At which thickness of a film with (111) faces does Mg2Si (antifluorite) have a mean nearest-neighbour distance of 2.6982 Å? Tolerance 0.0010 Å. Runs use r2SCAN in GPAW. The available settings are 3.7, 7.3, 11 and 14.6 Å. Nothing in between can be run.

First calculation at 11 Å gives 2.7094 Å. Over the target. A second setting is needed, 3.7 Å. Result is 2.6982 Å. Close enough to 2.6982 Å. Search done after two runs.